### Selection by ionisation energy among films that contain gallium

HSE06@PBE calculations in GPAW are used to identify, among 10 films that contain gallium, a crystal whose ionisation energy equals 5.70 eV within 0.10 eV. One candidate is calculated at a time. Structural relaxation was performed separately, using PBE, before the properties were computed. For each candidate, the band gap obtained in earlier calculations is summarised in the table below.

| candidate | crystal structure | film | band gap (eV) |
|---|---|---|---|
| AlGa3InAs5(010) | Cm | 6.2 Å | 0.96 |
| Ga2InP3(110) | Cmc2_1 | 11.7 Å | 2.18 |
| Ga2SiGeO7(010) | Cm | 8.1 Å | 3.54 |
| AlGaO3(100) | C2/m | 5.2 Å | 3.96 |
| Al4GaP5(100) | I-4 | 8.7 Å | 1.31 |
| GaInS3(010) | Cm | 7.6 Å | 2.62 |
| Ga2TeS2(100) | I4_1md | 14.5 Å | 2.69 |
| Ga5AsP4(100) | Imm2 | 5.9 Å | 1.07 |
| Ga3InP4(11-20) | P3m1 | 7.9 Å | 2.39 |
| GaAlAs2(100) | P-4m2 | 14.3 Å | 1.51 |

Candidates are selected on the basis that, for films that contain gallium, earlier results mostly link a larger band gap with a higher ionisation energy.

Calculation of the first candidate, GaAlAs2(100), gives 5.48 eV. As the result is too low, Ga2InP3(110) is calculated next, its band gap of 2.18 eV being larger. It yields 5.73 eV. This result is within the tolerance, so this crystal was identified as the one sought.